Goal: find the biaxial strain in the (100) plane that gives Ba2TiTaO6 (P4/mmm) a density of 7.45 g/cm³, to within 0.02 g/cm³. Each run is a MACE-MPA-0 calculation in MACE 0.3.16. The available settings are -2.4, -1.2, 0, +1.2 and +2.4 %. No other settings can be run.

We start at 0 %. The result is 7.21 g/cm³.

The value so far is too low. Since stretching a crystal usually lowers its density, the next setting is −1.2 %. It gives 7.32 g/cm³.

A linear estimate from the last two runs points to about −2.6 %. We run the nearest setting, −2.4 %, and get 7.44 g/cm³.

This lies within the tolerance of the target. The search took three runs.